# Matching a target Fermi velocity within a set of crystals of two elements

Search among 14 crystals of two elements for a Fermi velocity of 1.97 ×10⁵ m/s, within 0.30 ×10⁵ m/s. Method: PBEsol in GPAW 26.7.0, one candidate per run.

Previously calculated volumes per atom of the candidates are as follows.

| candidate | structure | volume per atom (Å³) |
|---|---|---|
| MnAl | P4/mmm | 12.827 |
| AlCo3 | P-6m2 | 11.180 |
| RhGe | wurtzite | 20.150 |
| MgIn2 | I4/mmm | 23.282 |
| LiMg | P4/mmm | 19.988 |
| FeCo3 | Pmm2 | 10.659 |
| GaNi3 | Cu3Au type | 11.063 |
| V3W | Fm-3m | 13.688 |
| TaW | P4/mmm | 16.930 |
| YHg | R-3m | 26.828 |
| TaPt | P4/mmm | 15.909 |
| Ga2Cu | antifluorite | 15.946 |
| Al2Co | P-3m1 | 13.378 |
| AgRu | WC type | 14.926 |

The choice relies on earlier results for crystals of two elements: where the volume per atom is larger, the Fermi velocity is mostly higher. The first candidate is TaPt, with a Fermi velocity of 6.25 ×10⁵ m/s. Too high. Next is FeCo3, with the smaller volume per atom of 10.659 Å³, giving 2.17 ×10⁵ m/s. With a target of 1.97 ×10⁵ m/s, this crystal meets the criterion, and no further crystals are needed.